For FeCoNi2 (Pmma), I searched for the biaxial strain in the (001) plane that gives an in-plane stress of -7.408 GPa within 0.700 GPa, using PBEsol in VASP. There are no runs outside -1.6, -0.8, +0.8 and +1.6 %, so intermediate settings cannot be checked.

Starting at +0.8 % gives 3.555 GPa. Current result: too high. More stretching needs more tensile stress, so the correction points one way, and -0.8 % is the next run. It gives -3.760 GPa. From a linear estimate the target lies at about -1.60 %, so next is -1.6 %, the closest available. It gives -7.661 GPa. The target was -7.408 GPa, and this result is within the tolerance, which ends the search.